Among 12 films with (11-20) faces that contain selenium, one is sought whose minimum direct gap equals 1.9 eV to within 0.1 eV. Candidates are calculated in turn with r2SCAN, using VASP 6.6.1. Previous calculations have established the mean nearest-neighbour distance of all candidates. The values are collected in the table that follows.

| candidate | crystal structure | film | mean nearest-neighbour distance (Å) |
|---|---|---|---|
| SnPbTeSe(11-20) | R3m | 4.4 Å | 2.83 |
| ZnCdTeSe(11-20) | R3m | 8.6 Å | 2.51 |
| ZnAlAsSe(11-20) | R3m | 4.0 Å | 2.38 |
| Ge2TeSe(11-20) | R3m | 8.2 Å | 2.63 |
| Zn2BeSeS2(11-20) | P3m1 | 5.6 Å | 2.20 |
| PdTeSe(11-20) | P3m1 | 3.9 Å | 2.51 |
| Cd4Te2SeS(11-20) | R3m | 11.0 Å | 2.65 |
| LaSeF(11-20) | P6_3/mmc | 6.3 Å | 2.51 |
| HgSe(11-20) | wurtzite | 4.4 Å | 2.56 |
| Sn2TeSe(11-20) | R-3m | 4.3 Å | 2.80 |
| Ge4SnTe4Se(11-20) | R3m | 6.3 Å | 2.65 |
| Mg3HgSe2S2(11-20) | P3m1 | 6.2 Å | 2.45 |

Within films with (11-20) faces that contain selenium, earlier calculations show that a smaller minimum direct gap mostly accompanies a larger mean nearest-neighbour distance. Candidates are chosen with this in mind.

1. Starting with ZnAlAsSe(11-20), one obtains a minimum direct gap of 3.0 eV.
2. This is too high, so a crystal with a larger mean nearest-neighbour distance is taken next: Cd4Te2SeS(11-20), whose mean nearest-neighbour distance is 2.65 Å. It gives 1.6 eV.
3. A straight line through the preceding two results points to a mean nearest-neighbour distance of about 2.59 Å. The candidate nearest this value is HgSe(11-20) (2.56 Å), for which 1.7 eV is obtained.
4. A straight line through the last two results places the target at a mean nearest-neighbour distance of about 2.38 Å. Of the remaining candidates, Mg3HgSe2S2(11-20) comes nearest (2.45 Å), and it gives 2.5 eV.
5. Since the value is too high, ZnCdTeSe(11-20) is calculated next, its mean nearest-neighbour distance (2.51 Å) being larger. The result is 1.9 eV.

Since this result is within the tolerance, the crystal in question is the one looked for.